# Finding the pressure at which LiPtRhBi (F-43m) has the desired Fermi velocity

Calculations with PBEsol, run in GPAW 26.7.0, are used to find the pressure that gives LiPtRhBi (F-43m) a Fermi velocity of 3.312 ×10⁵ m/s within 0.020 ×10⁵ m/s. Only the settings 0, 3, 6 and 9 GPa are available for runs.

At 0 GPa, the first calculation yields 2.921 ×10⁵ m/s. The first value, obtained at the extreme setting, falls short of the target. Only one side is left open, and the next run, with 3 GPa, gives 3.037 ×10⁵ m/s. A straight line through the last two runs reaches the target at about 10.1 GPa. The nearest setting available is 9 GPa, which gives 3.314 ×10⁵ m/s. Since this is within the tolerance, the search is closed, having taken three runs in total.

The table below records each run in the order performed.

```
pressure (GPa)  mean Fermi velocity (×10⁵ m/s)
0                                        2.921
3                                        3.037
9                                        3.314
```